# The mean nearest-neighbour distance of AlInSbN (R3m) as the biaxial strain in the (0001) plane is varied

The task is to find the biaxial strain in the (0001) plane at which AlInSbN (R3m) has a mean nearest-neighbour distance of 2.141 Å, to within 0.001 Å, using calculations with LDA in SIESTA. Only -2, -1, 0, +1 and +2 % are available as settings for the runs, and any answer must be chosen from among them.

Our first run is at 0 %, and it comes out at 2.147 Å. Since the value is too high and stretching a crystal usually moves its atoms apart, there is no need to test settings on the other side. The next run, at -2 %, produces 2.135 Å. A straight line through the last two runs reaches the target at about -1.0 %. The nearest available setting is -1 %, and it gives 2.141 Å. This lies within the tolerance of the target, so the search ends here.